# Which biaxial strain in the (001) plane gives Ta (bcc) the phonon-limited resistivity at 300 K I wanted

To find the biaxial strain in the (001) plane that brings the phonon-limited resistivity at 300 K of Ta (bcc) to 13.88 μΩ cm (within 0.07 μΩ cm), I ran a series of r2SCAN calculations in the unnamed plane-wave code. The only settings I can do runs at are -1.5, -0.75, 0, +0.75 and +1.5 %.

My first run was at 0 %, which gives 14.30 μΩ cm. The value is above the target, and with a single point I can't tell the direction, so I tried -1.5 % next, which gives 13.90 μΩ cm. That is within the tolerance, so I stopped there.